### Screening of crystals that contain copper for Young's modulus

For 13 crystals that contain copper, the question is which one reaches a Young's modulus of 168 GPa within 4 GPa. One candidate after another is calculated with EAM, using LAMMPS. Values of the mean nearest-neighbour distance, taken from earlier calculations, are shown for every candidate in the table.

| candidate | mean nearest-neighbour distance (Å) |
|---|---|
| Al6CuAg (P4/mmm) | 2.80 |
| TiCu4W (F-43m) | 2.55 |
| CoNiCu2 (P4mm) | 2.50 |
| Co2CuAg (P4mm) | 2.54 |
| CoNi2Cu (P4mm) | 2.49 |
| NiCu2Ag (P-3m1) | 2.56 |
| CoCu3 (C2/m) | 2.53 |
| Co2Cu2Ag (R-3m) | 2.53 |
| Fe2Co3Cu3 (P4mm) | 2.51 |
| Fe4NiCu2Pt (Amm2) | 2.52 |
| CuAg (Pmmn) | 2.70 |
| FeCu3 (Cu3Au type) | 2.56 |
| Cu3Au (Cu3Au type) | 2.65 |

Earlier results for crystals that contain copper show that those with a larger mean nearest-neighbour distance mostly have a lower Young's modulus, and this guides the choice. The first candidate is Co2Cu2Ag, with a calculated Young's modulus of 100 GPa. Since the result falls short of the target, the next candidate is CoNi2Cu, with a smaller mean nearest-neighbour distance of 2.49 Å. Its result is 195 GPa. A linear estimate puts the target at a mean nearest-neighbour distance of about 2.50 Å. Of the remaining crystals, CoNiCu2 is nearest, at 2.50 Å, and it yields 166 GPa. Since its value falls within the tolerance, this crystal is the one sought.